Among 10 crystals that contain aluminium, I looked for one with a minimum direct gap of 6.3 eV (within 0.2 eV), calculating the candidates one after another with HSEsol in VASP 6.6.1. These calculations start from structures that had already been relaxed with PBE.

The mean atomic mass, known beforehand for all candidates, is given in the table below.

\begin{tabular}{lr}
\hline
candidate & mean atomic mass (u) \\
\hline
AlGa2N3 (P3m1) & 34.7 \\
Al3SbAsP (Cm) & 51.4 \\
AlGa2InAs4 (R3m) & 72.6 \\
Lu2ScAlO6 (P-6m2) & 51.8 \\
AlAgO2 (R-3m) & 41.7 \\
GaAlSb2 (P-4m2) & 85.1 \\
AlPO4 (C222\_1) & 20.3 \\
Al2GaInN4 (P3m1) & 36.8 \\
ScAlIn2N4 (P3m1) & 44.7 \\
ScAlN2 (P4/mmm) & 25.0 \\
\hline
\end{tabular}

Among crystals that contain aluminium, earlier results indicate that a higher mean atomic mass usually goes with a smaller minimum direct gap. That trend is used to guide the search.

First up is Al3SbAsP, with a result of 1.5 eV. That is too low, so the next candidate should have a mean atomic mass that is lower: AlPO4, with 20.3 u. It gives 7.3 eV. A linear estimate from the last two results points to a mean atomic mass of roughly 25.7 u. The nearest remaining crystal is ScAlN2 (25.0 u), and its result is 1.8 eV. Unfortunately this one ends without a hit. Every result so far, read together with the rule that steered the search, points to a mean atomic mass between 20.3 u and 25.0 u, and none of the candidates we haven't tried yet lies in that range. For the record, AlPO4 came closest to 6.3 eV with 7.3 eV.